## Crystals of space group Cm: search for a crystal with the required band gap

Calculations with LDA in CP2K were run one candidate at a time to find which of 8 crystals of space group Cm gives a band gap of 0.4 eV within 0.1 eV. The crystal structures had been relaxed with r2SCAN+rVV10 beforehand. The mean atomic mass of each candidate was already known and is listed below.

| candidate | mean atomic mass (u) |
|---|---|
| Bi3SbTe5Se | 146.57 |
| AlB2N3 | 15.10 |
| Mg2Ge2Te3Se3 | 81.36 |
| GeSn3O4 | 61.59 |
| Mo4Te3S5 | 77.24 |
| Ge2Sb4Te5Se3 | 107.66 |
| Mg3GeO4 | 26.19 |
| Cd3GeO4 | 59.23 |

Earlier results for crystals of space group Cm showed that those with a higher mean atomic mass mostly had a smaller band gap. This trend was used to choose the next candidate. The search started with Mg3GeO4, which gave 2.0 eV. Too high. The next candidate, Ge2Sb4Te5Se3, had a higher mean atomic mass (107.66 u) and gave 0.4 eV. This crystal satisfied the criterion, and the search was closed.